## Matching a wanted band gap within crystals that contain aluminium

Target: a band gap of 4.598 eV, with a tolerance of 0.200 eV, from a pool of 14 crystals that contain aluminium. We calculate candidates one by one with HSE06@PBE in GPAW. The crystal structures were relaxed beforehand with PBE, a different method from the one used here.

The mean atomic mass of each candidate is already known and listed here.

| candidate | structure | mean atomic mass (u) |
|---|---|---|
| YAlGaN3 | P2_1 | 38 |
| AlGaN2O8 | C2 | 21 |
| YAl2InN4 | Pmm2 | 39 |
| Al2AsP | Pm | 40 |
| Al2GaIn5N8 | Pm | 51 |
| Al2SbAs | P3m1 | 63 |
| Al2InSb3 | Imm2 | 89 |
| Al3AsP2 | Cm | 36 |
| Al3BN4 | P-43m | 18 |
| TaAlO4 | Cmc2_1 | 45 |
| LuAl6GaO12 | R3 | 30 |
| Al2CS | R3m | 25 |
| AlGa2P3 | C222_1 | 43 |
| NaAlGaAgO4 | P3m1 | 36 |

We can use what is known for crystals that contain aluminium. In earlier results, those with a higher mean atomic mass mostly had a smaller band gap, so that is how we pick. First up is NaAlGaAgO4, which gives 1.748 eV. Below the target, so a lower mean atomic mass is next: Al3BN4 with 18 u. Result: 4.651 eV. That matches the target 4.598 eV within the tolerance, so this is the crystal we wanted.